At which biaxial strain in the (001) plane does the mean nearest-neighbour distance of Hf5NbC6 (C2/m) reach 2.27 Å within 0.01 Å? Determined by calculations with r2SCAN in VASP 6.6.1. Runs are possible only at -1.2, 0, +1.2 and +2.4 %.

Run 1 at 0 %: 2.29 Å. The value so far is too high. Since stretching a crystal usually moves its atoms apart, the next setting is -1.2 %, which gives 2.27 Å. That matches 2.27 Å within tolerance, and the search stops here, after two runs.